The task is to find which of 12 films that contain phosphorus comes to an electron affinity of 2.999 eV, allowing 0.100 eV. The candidates are calculated with PBE in GPAW 26.7.0, one at a time.

From previous calculations, the mean nearest-neighbour distance is known for all of the candidates. These values are collected in the table.

| candidate | crystal structure | film | mean nearest-neighbour distance (Å) |
|---|---|---|---|
| Al5B5As8P2(11-20) | – | 9 Å, P at the surface | 2.1444 |
| Li4CdP2(11-20) | R-3m | 8.7 Å | 2.4428 |
| K3P(0001) | P6_3/mmc | 20.3 Å | 3.3386 |
| ZnGeP2(110) | I-42d | 5.8 Å | 2.3212 |
| NaSrP(10-10) | P-62m | 20.0 Å | 2.9750 |
| Al6SbAs4P(010) | Cm | 12.3 Å | 2.4523 |
| CaCuP(11-20) | P6_3/mmc | 8.1 Å | 2.4707 |
| CdP2(010) | Pna2_1 | 11.0 Å | 2.3338 |
| AlP(110) | zinc blende | 11.7 Å | 2.3591 |
| CaHfPN(11-20) | R3m | 5.3 Å | 2.2618 |
| LiP5(100) | Pna2_1 | 5.3 Å | 2.2741 |
| Al3AsP2(010) | Imm2 | 11.7 Å | 2.3779 |

Earlier results for films that contain phosphorus show that those with a larger mean nearest-neighbour distance mostly have a lower value of the electron affinity. This was used to guide the choice of candidates.

The first calculation is for Al3AsP2(010) and gives 4.402 eV. The result lies above the target, so NaSrP(10-10) is tried next, as its mean nearest-neighbour distance is larger (2.9750 Å). It gives 2.067 eV. The value is too low. The next choice is therefore CaCuP(11-20), which has a smaller mean nearest-neighbour distance of 2.4707 Å, and its result is 2.948 eV. This is within the tolerance of the target, so this crystal is the one that was looked for.